## Searching among crystals of space group R3m for a target effective hole mass

Which of the 10 crystals of space group R3m reaches an effective hole mass of 1.460 mₑ, within 0.030 mₑ? The candidates are calculated in turn with r2SCAN, using VASP 6.6.1. The minimum direct gap of each candidate is known from earlier calculations and is listed in the following table.

| candidate | minimum direct gap (eV) |
|---|---|
| AlB4N5 | 4.671 |
| GaIn4P5 | 0.865 |
| Al2GaInP4 | 1.678 |
| ZnBe2Cd2Te5 | 1.716 |
| AlIn4As5 | 0.414 |
| GaInS2 | 1.454 |
| Sc3In2N5 | 1.383 |
| AlGa6As5P2 | 1.248 |
| CaZnO2 | 2.046 |
| MgZnCd2Se4 | 1.468 |

For crystals of space group R3m, earlier results indicate that a larger minimum direct gap mostly goes with a larger effective hole mass, and the choice of candidates is guided by this.

Starting with GaInS2, the effective hole mass is found to be 0.346 mₑ.

The value is below the target, which points to a larger minimum direct gap. Accordingly, CaZnO2 (minimum direct gap 2.046 eV) is calculated and gives 1.469 mₑ.

Since this is within the tolerance, this crystal is the one that was looked for.